**Search among crystals of space group P-4m2 for a target band gap**

Calculations with PBEsol+D3(BJ) in GPAW are made for one candidate at a time to find which of 12 crystals of space group P-4m2 has a band gap of 1.423 eV to within 0.070 eV. Prior to these calculations, all structures had been relaxed with r2SCAN.

The table below gives the mean atomic mass of every candidate, known in advance.

```json
[
  {"candidate": "Ga2BiSb", "mean atomic mass (u)": 118},
  {"candidate": "In2AsP", "mean atomic mass (u)": 84},
  {"candidate": "Ga2BiAs", "mean atomic mass (u)": 106},
  {"candidate": "Cd2SeS", "mean atomic mass (u)": 84},
  {"candidate": "AlAgS2", "mean atomic mass (u)": 50},
  {"candidate": "BeCdSe2", "mean atomic mass (u)": 70},
  {"candidate": "AlAgSe2", "mean atomic mass (u)": 73},
  {"candidate": "GaInP2", "mean atomic mass (u)": 62},
  {"candidate": "In2BiAs", "mean atomic mass (u)": 128},
  {"candidate": "Mg3Zn3Se4S2", "mean atomic mass (u)": 54},
  {"candidate": "Si3GeO8", "mean atomic mass (u)": 24},
  {"candidate": "HgCdTe2", "mean atomic mass (u)": 142}
]
```

The choice of candidates follows a trend seen earlier for crystals of space group P-4m2. Where the mean atomic mass is higher, the band gap is mostly smaller.

First candidate: In2BiAs. Calculated band gap: 0.000 eV. Too low. Moving to a lower mean atomic mass, In2AsP (84 u) is calculated and yields 0.000 eV. Since the result is below target, AlAgS2 is chosen for its lower mean atomic mass of 50 u. It gives 1.438 eV. This crystal meets the target, and no further candidates need to be checked.